Finding the strain along [0001] under uniaxial stress that gives Al4Pt3Ir (R3) its target uniaxial stress

This memo tracks a search: for Al4Pt3Ir (R3), what strain along [0001] under uniaxial stress brings the uniaxial stress to -4.090 GPa within 0.400 GPa? Each run uses PBEsol in the unnamed code. For this study, runs are limited to -2, -1, +1 and +2 %, with nothing in between.

First up is +2 %, giving 3.731 GPa. So far the result is too high. We know that more stretching needs more tensile stress, so that points to +1 % as the next setting. It gives 1.920 GPa. From the last two runs, a linear estimate lands at about -2.3 %. The closest setting we can use is -2 %. Result: -4.031 GPa. The search ends here, since this is within the tolerance. Total: three runs.